### Finding a crystal with a given formation energy among crystals that contain titanium

The question here is which of 13 crystals that contain titanium has a formation energy of -0.654 eV/atom, within 0.090 eV/atom. The formation energy is calculated with r2SCAN in VASP 6.6.1, one candidate at a time. The mean nearest-neighbour distance of each candidate is known from earlier calculations and is listed below.

| candidate | mean nearest-neighbour distance (Å) |
|---|---|
| ZrTiSe4 (C2/m) | 2.52 |
| ZrTiPt2Si2 (Pmn2_1) | 2.52 |
| TiSi2GeO8 (P3m1) | 1.66 |
| TiTaVC3 (Imm2) | 2.14 |
| TiNbC2 (R-3m) | 2.20 |
| Ti2SnPb3O9 (Cm) | 2.03 |
| LiTiSnBiO6 (R3) | 2.02 |
| HfTi2MoC4 (P2/m) | 2.18 |
| TiTaNb2Ni8 (R3m) | 2.47 |
| TiVSi2 (Cmmm) | 2.51 |
| TiO2 (P4_2/nmc) | 1.89 |
| HfTi4N5 (Immm) | 2.13 |
| TiNb3Al2Rh6 (P-3m1) | 2.56 |

Among crystals that contain titanium, a larger mean nearest-neighbour distance has mostly gone with a higher formation energy in earlier results. We use this to pick the next candidate.

Starting with ZrTiPt2Si2, we obtain -1.146 eV/atom. Since the value falls short of the target, TiNb3Al2Rh6 was taken next because of its larger mean nearest-neighbour distance of 2.56 Å. The result is -0.666 eV/atom. This crystal is the one the search was for. It took two runs to find it.